### Locating a crystal with a chosen maximum zone-centre phonon frequency without LO shift among crystals of space group R3m

We look for a crystal among 11 crystals of space group R3m whose maximum zone-centre phonon frequency without LO shift is 453.5 cm⁻¹, to within 7.0 cm⁻¹. Each candidate is calculated separately with MACE-MPA-0, using MACE 0.3.16.

We begin from values obtained in earlier calculations. The bulk modulus of each candidate is shown below.

| candidate | bulk modulus (GPa) |
|---|---|
| TiBiO3 | 107 |
| Si7Sn3 | 75 |
| GaAuTe2 | 36 |
| ZnAlSbSe | 49 |
| Li4ZnAg2Sn | 41 |
| InAlSb2 | 45 |
| Mg3Cd2Te2Se3 | 40 |
| MgRh4O8 | 114 |
| Al6GaAs6P | 84 |
| In4As3P | 56 |
| AlGa4As5 | 69 |

To guide the choice, we rely on a trend seen in earlier results for crystals of space group R3m: where the bulk modulus is higher, the maximum zone-centre phonon frequency without LO shift is mostly higher as well. We begin with MgRh4O8. Result: 532.2 cm⁻¹. We are above the target and go to a lower bulk modulus: the calculation for Al6GaAs6P, with a bulk modulus of 84 GPa, yields 378.0 cm⁻¹. A straight line through the last two results puts the target at a bulk modulus of about 99 GPa. Of the remaining candidates, TiBiO3 (107 GPa) comes nearest. It gives 453.8 cm⁻¹. This crystal is therefore the one we were looking for, and the search ends after three runs.